Selecting a crystal with a target minimum direct gap from crystals of two elements

The aim is to identify, among 10 crystals of two elements, one with a minimum direct gap of 5.7 eV within 0.1 eV, and to this end the candidates are calculated one at a time with PBE in FLEUR. Before these calculations were carried out, the crystal structures had been relaxed with a different method, LDA. The mean atomic mass of each candidate is already known and is listed in the table below.

| candidate | mean atomic mass (u) |
|---|---|
| SiO2 (rutile) | 20 |
| PbTe (rock salt) | 167 |
| SnO2 (Fd-3m) | 50 |
| GaP (R-3m) | 50 |
| CeO2 (rutile) | 57 |
| ZrO2 (fluorite) | 41 |
| SiC (wurtzite) | 20 |
| PbSe (rock salt) | 143 |
| GeSe (R3m) | 76 |
| ScN (P6_3/mmc) | 29 |

The choice of candidates is guided by earlier results for crystals of two elements, in which the minimum direct gap is mostly smaller where the mean atomic mass is higher.

The first candidate is GaP, and its minimum direct gap is calculated to be 1.3 eV.

Because the value is below the target, SiO2 is tried next, since its mean atomic mass of 20 u is lower. It returns 5.7 eV.

It follows that this is the crystal being looked for, found after two runs.